## Finding the strain along [100] under uniaxial stress that gives HfTiSi2S8 (I-4m2) a target minimum direct gap

The task is to find the strain along [100] under uniaxial stress at which HfTiSi2S8 (I-4m2) has a minimum direct gap of 1.26 eV, within 0.01 eV. Calculations with r2SCAN in the unnamed plane-wave code provide the answer. For this task, you pick your runs from -2.25, -1.5, -0.75 and 0 % and from nothing else.

At 0 %, the first calculation yields 1.24 eV. Since the first run sits at an end of the available range and falls short of the target, the search continues on the one side that is left. The next run uses -1.5 % and gives 1.30 eV.

From a linear estimate, the target lies at about -0.50 %. You run the nearest setting, -0.75 %, which gives 1.26 eV. With this result the search is complete.